Searching crystals of two elements for a given volume per atom

Out of 13 crystals of two elements, which one has a volume per atom of 32.0 Å³, to within 0.8 Å³? I calculated the candidates one by one with PBEsol+D3(BJ) in VASP 6.6.1. The table below lists the mean atomic mass of each candidate, which is known in advance.

```
candidate           mean atomic mass (u)
ScNb (WC type)                      68.9
GaSb3 (Fm-3m)                      108.8
GaAs (wurtzite)                     72.3
Bi2Te3 (R-3m)                      160.2
HgTe (rock salt)                   164.1
HfO2 (rutile)                       70.2
HfO2 (P2_1/c)                       70.2
In3Cd (Fm-3m)                      114.2
Al2Cu (I4/mcm)                      39.2
PbS (WC type)                      119.6
PbTe (rock salt)                   167.4
AlNi3 (Cu3Au type)                  50.8
ZrB (rock salt)                     51.0
```

To choose the next candidate, it helps that for crystals of two elements a higher mean atomic mass has mostly gone with a larger volume per atom in earlier results.

The first candidate, GaSb3, gives 23.1 Å³. That is too low, so the next candidate should have a higher mean atomic mass: HgTe, with 164.1 u. It gives 26.0 Å³. Too low, so the next choice is PbTe, whose mean atomic mass is higher at 167.4 u. The result is 32.0 Å³. That is within tolerance, so this crystal is the answer to the search.